# Searching films with (010) faces for a target electron affinity

We search 9 films with (010) faces for one with an electron affinity of 4.26 eV, within 0.10 eV, and calculate each candidate in turn with HSE06 in VASP. We take the structures from an earlier relaxation with r2SCAN. We start from the band gap of each candidate, which earlier calculations provide. These values appear in the table below.

| candidate | crystal structure | film | band gap (eV) |
|---|---|---|---|
| ScOF(010) | P2_1/c | 10.2 Å | 3.5 |
| GaIn2Sb3(010) | Imm2 | 6.8 Å | 0.6 |
| MgZn2CdS4(010) | Cm | 7.8 Å | 3.6 |
| Al3InN4(010) | Cm | 4.8 Å | 2.2 |
| GeSnSb2Te5(010) | Cm | 12.4 Å | 0.9 |
| Zn2CdHg3Te6(010) | Cm | 13.4 Å | 1.6 |
| Sc2Ge2Te4Se(010) | Cm | 8.6 Å | 1.6 |
| Mg5ZnO6(010) | Cmmm | 12.7 Å | 3.9 |
| HfTiSe4(010) | P2_1/m | 7.7 Å | 1.6 |

The choice of candidates follows earlier results for films with (010) faces, in which those with a larger band gap mostly show a smaller electron affinity.

Our first calculation, for GeSnSb2Te5(010), yields 3.93 eV.

The result is too low. Next comes GaIn2Sb3(010), whose band gap is smaller at 0.6 eV, and it yields 4.23 eV.

The search therefore ends with this crystal as the one we are looking for.